Finding the pressure at which Si2GeSnO8 (Cmmm) reaches a set mean nearest-neighbour distance

For Si2GeSnO8 (Cmmm), the mean nearest-neighbour distance depends on the pressure. Runs with MACE-MPA-0 in MACE find the pressure that gives 1.797 Å, within 0.002 Å. Calculations can be done at 0, 5, 10, 15 and 20 GPa and at no other setting.

Start at 0 GPa. The run gives 1.841 Å.

The value so far is too high. Since pressure usually brings the atoms closer together, the next setting is 10 GPa. It gives 1.817 Å.

From the last two runs, a straight line puts the target at about 18.3 GPa. At 20 GPa, the closest setting, the run gives 1.796 Å.

The result is close enough to the target. No further run is needed.